Of 10 crystals that contain phosphorus, I want the one whose band gap is 3.38 eV, within 0.40 eV. Calculations with GLLB-SC in GPAW are done for one candidate at a time. Structural relaxation was done beforehand with r2SCAN. Here is the mean atomic mass of each candidate, known beforehand.

| candidate | mean atomic mass (u) |
|---|---|
| GaP (wurtzite) | 50 |
| B2SbP (P-4m2) | 44 |
| Al2AsP (Pmn2_1) | 40 |
| BPO4 (I-4) | 18 |
| AlPO4 (P3_121) | 20 |
| AlP (P4_2/mnm) | 29 |
| In2AsP (Pmn2_1) | 84 |
| CdP2 (I4_122) | 58 |
| BaMg2P2 (P-3m1) | 50 |
| Ga4P3F3 (Cm) | 43 |

Earlier results for crystals that contain phosphorus show that those with a higher mean atomic mass mostly have a smaller band gap. This guides the choice of the next candidate. Starting with In2AsP, the band gap is 0.60 eV. Below target. The next choice is CdP2, with a lower mean atomic mass of 58 u, giving 1.11 eV. Too low, so I pick B2SbP, whose mean atomic mass is lower at 44 u. Its result is 0.89 eV. B2SbP does not follow the rule of thumb: its result moved away from the target. So mean atomic mass is not the whole story. The search goes on. Since the value is too low, a lower mean atomic mass is needed. AlP has 29 u and gives 3.16 eV. With this, the crystal that meets the target of 3.38 eV is found, and the search ends.